The question is which pressure brings the maximum zone-centre phonon frequency without LO shift of NbMo (Cmmm) to 241.27 cm⁻¹, within 2.00 cm⁻¹. Calculations with PBE in VASP 6.6.1 answer it. Runs are possible only at 0, 4, 8 and 16 GPa.

Starting at 4 GPa yields 250.74 cm⁻¹. The value exceeds the target. One run cannot show which way to go. A second run at 0 GPa gives 240.47 cm⁻¹.

This is close enough to 241.27 cm⁻¹. The search is complete. Between the runs, the value 241.27 cm⁻¹ would fall at roughly 0.31 GPa.